This section seeks the pressure that brings the volume per atom of Sn (I4_1/amd) to 27.3 Å³ within 0.2 Å³, using a series of PBE calculations in VASP 6.6.1. The set of settings at which calculations were possible is limited to 0, 2, 4, 6 and 8 GPa.

At 0 GPa, the initial run yields 28.3 Å³. At this stage the result is too high. It is known that pressure lowers the volume per atom, and the search therefore moves to 4 GPa. This setting gives 26.4 Å³.

A straight line through the preceding two runs meets the target at approximately 2.1 GPa. Since 2 GPa is the nearest setting available, the calculation is made there, giving 27.3 Å³. With this result inside the tolerance, the search is complete after three runs.